Find the biaxial strain in the (0001) plane that brings the density of IrRu (P-3m1) to 17.892 g/cm³ within 0.030 g/cm³. Calculations use MACE-MPA-0 in MACE 0.3.16. The runs are restricted to -3, -2, -1 and 0 %, and no other settings are available.

A first calculation at −1 % yields 17.450 g/cm³. So far the result is too low, and stretching a crystal usually lowers its density. This points to −2 %, where we obtain 17.675 g/cm³.

Linearly, the target would lie at about −3.0 %. The closest setting available is −3 %. It gives 17.906 g/cm³. This falls within the tolerance, which ends the search.